**The ionisation energy of films with (110) faces that contain tellurium compared with a target value**

Among 14 films with (110) faces that contain tellurium, a crystal with an ionisation energy of 4.548 eV, within 0.050 eV, is sought. Calculations with PBE in VASP are carried out for one candidate after another. For each candidate, the mean nearest-neighbour distance had already been calculated. These values are collected in the table below.

| candidate | crystal structure | film | mean nearest-neighbour distance (Å) |
|---|---|---|---|
| Na2Li4Te3(110) | – | 8 Å, Li at the surface | 3.001 |
| Cd5Te3Se2(110) | – | 12 Å, Se at the surface | 2.744 |
| Na2Te(110) | antifluorite | 7.8 Å | 3.100 |
| Hg3TeSe2(110) | – | 7 Å, Se at the surface | 2.726 |
| SnPbTe2(110) | P4/mmm | 16.2 Å | 3.144 |
| Sn2TeS3(110) | Imm2 | 10.9 Å | 2.618 |
| ZrGeTe4(110) | Cmc2_1 | 7.7 Å | 2.737 |
| SnTe(110) | rock salt | 9.0 Å | 2.997 |
| Cd5Te3S2(110) | – | 12 Å, S at the surface | 2.684 |
| AlCuTe2(110) | I-42d | 4.3 Å | 2.559 |
| K4Na2Te3(110) | – | 8 Å, K at the surface | 3.223 |
| MgZnTe2(110) | Pmc2_1 | 11.6 Å | 2.669 |
| Zn2TeSe(110) | – | 9 Å, Se at the surface | 2.512 |
| Zn2TeS(110) | – | 9 Å, S at the surface | 2.427 |

The choice was guided by earlier results for films with (110) faces that contain tellurium, in which the ionisation energy is mostly lower where the mean nearest-neighbour distance is larger.

K4Na2Te3(110) is calculated first. An ionisation energy of 3.538 eV is obtained.

A crystal with a smaller mean nearest-neighbour distance is required, as the last value is too low. Cd5Te3Se2(110), whose mean nearest-neighbour distance is 2.744 Å, yields 5.410 eV.

The straight line through the two latest results indicates a mean nearest-neighbour distance of about 2.965 Å. Among those left, SnTe(110), at 2.997 Å, is nearest. It yields 4.521 eV.

The target of 4.548 eV is matched within the tolerance by this crystal, and the search was closed after three runs.